## Control of electronic permittivity in Cs2AgBiBr6 (Fm-3m) by share of Br replaced by I

The aim is to find the share of Br replaced by I that brings the electronic permittivity of Cs2AgBiBr6 (Fm-3m) to 5.751 with a tolerance of 0.100. Calculations are carried out at the PBEsol level in VASP. The settings considered here are limited to 0, 16.7, 66.7, 83.3 and 100 %.

Starting at 100 %, we obtain 7.394. With the extreme setting yielding an excessive value in the first run, the remaining candidates all lie on a single side. The subsequent calculation at 66.7 % returns 6.724. From a linear estimate through the last two points, the target should lie at roughly 18 %. At 16.7 %, the closest available setting, we obtain 5.762. The target is reproduced within the tolerance, and the search terminates at this point.